Which of the crystals that contain ruthenium reaches a target formation energy

Which of 11 crystals that contain ruthenium has a formation energy of −0.5633 eV/atom, within 0.0500 eV/atom? We calculate the formation energy candidate by candidate with LDA in the unnamed code.

We take the mean nearest-neighbour distance of each candidate from earlier calculations and collect it in the table below.

```
candidate          mean nearest-neighbour distance (Å)
FeRuTe4 (P2/m)                                  2.5246
Ti2CuRu (P2_1/m)                                2.4666
TaRuO4 (Cmmm)                                   1.9818
Co3RuSi8 (Cmmm)                                 2.2886
Co2RuSi6 (P-3m1)                                2.2712
Ru3Mo (P6_3/mmc)                                2.6493
Ru2SN (Pmm2)                                    2.1856
Ru2SbS (Pmm2)                                   2.4200
RuO2 (Pa-3)                                     1.9568
NiPt2RuSi2 (R-3m)                               2.3763
TiTaRu2 (P2/m)                                  2.6021
```

The choice follows a trend seen in earlier results for crystals that contain ruthenium. Those with a larger mean nearest-neighbour distance mostly also have a higher formation energy.

The first candidate is Ru2SbS, and its formation energy comes out as −0.0768 eV/atom. This is too high, so we take a crystal with a smaller mean nearest-neighbour distance next: Co2RuSi6, whose mean nearest-neighbour distance is 2.2712 Å. It gives −0.5199 eV/atom. The value meets the target of −0.5633 eV/atom within the tolerance, so this crystal is the one we want.